We seek a crystal with an effective electron mass of 0.48 mₑ, within 0.02 mₑ, among 11 crystals that contain oxygen. Each candidate is calculated in turn with revPBE, using GPAW. All calculations start from structures that had been relaxed with PBEsol. The starting point is the minimum direct gap of each candidate, taken from earlier calculations. The table lists them.

```
candidate           minimum direct gap (eV)
LiHgPO4 (Pnma)                         1.86
Ca2ZrSnO6 (Pmm2)                       3.05
ZrSnPb2O6 (Pmm2)                       2.30
SrCaTi2O6 (P4mm)                       2.52
SiSn3O8 (R-3)                          1.48
TiSnPb2O6 (I4mm)                       2.68
B6O (R-3m)                             1.90
BaSrZrPbO6 (F-43m)                     2.65
AlPO4 (I-4)                            6.00
Sc3BiO6 (R3)                           3.10
SiO2 (P3_221)                          6.32
```

Earlier results for crystals that contain oxygen show that a larger minimum direct gap mostly goes with a larger effective electron mass. This trend guides the choice of candidates.

1. The calculation begins with AlPO4 and yields 0.57 mₑ.
2. Too high a value calls for a smaller minimum direct gap. The candidate Sc3BiO6, with 3.10 eV, is calculated next and gives 1.32 mₑ.
3. With Sc3BiO6, the value moved away from the target instead of toward it. The minimum direct gap does not account for everything. The search is continued. Since the result is too high, a candidate with a smaller minimum direct gap is chosen. SiSn3O8 has a minimum direct gap of 1.48 eV and gives 0.18 mₑ.
4. A linear estimate from the last two results places the target near a minimum direct gap of 1.91 eV. The closest remaining candidate is B6O, at 1.90 eV. Its result is 0.34 mₑ.
5. Drawing a straight line through the two latest results gives a minimum direct gap of roughly 2.27 eV. Among those left, ZrSnPb2O6 lies nearest, at 2.30 eV. It yields 0.47 mₑ.

This is the crystal that was looked for. No further candidate needs to be examined.